The task is to pick out, from 10 crystals of space group P1, one with a formation energy of −2.6967 eV/atom within 0.1000 eV/atom. The candidates are calculated singly with r2SCAN in the unnamed code. From previous calculations we know the volume per atom for every candidate. Here they are:

\begin{tabular}{lr}
\hline
candidate & volume per atom (Å³) \\
\hline
Al4Ga2Sb3AsP2 & 24.922 \\
AlGaIn2Se3S3 & 21.688 \\
Ti5V3O16 & 10.538 \\
Pb2BiSb3S6O6 & 19.482 \\
SiGeSnO6 & 14.354 \\
Y5In3O12 & 13.325 \\
AlGa2In3As6 & 25.483 \\
Al3Ga2In3As2P6 & 22.907 \\
MgGa2TeSe3 & 27.371 \\
TaVMoO8 & 13.436 \\
\hline
\end{tabular}

In earlier results for crystals of space group P1, those with a larger volume per atom have tended to show a higher formation energy, and we use that to choose the next candidate.

1. Starting with Al4Ga2Sb3AsP2, we get a formation energy of −0.4124 eV/atom.
2. To bring the value down to the target, we chose a crystal with a smaller volume per atom, namely Y5In3O12 at 13.325 Å³. The result is −3.0660 eV/atom.
3. The straight line through the last two results reaches the target at a volume per atom of about 14.939 Å³, so SiGeSnO6, with 14.354 Å³, is next. It comes out at −2.0737 eV/atom.
4. Going by a linear estimate from the last two results, the target lies at a volume per atom of about 13.708 Å³. The best match left is TaVMoO8 at 13.436 Å³, giving −2.4866 eV/atom.

The search ends here without a match. Going by the results so far and the rule that guided the search, the crystal we want should have a volume per atom between 13.325 Å³ and 13.436 Å³, but none of the untried candidates falls in that range. The closest result came from TaVMoO8, at −2.4866 eV/atom.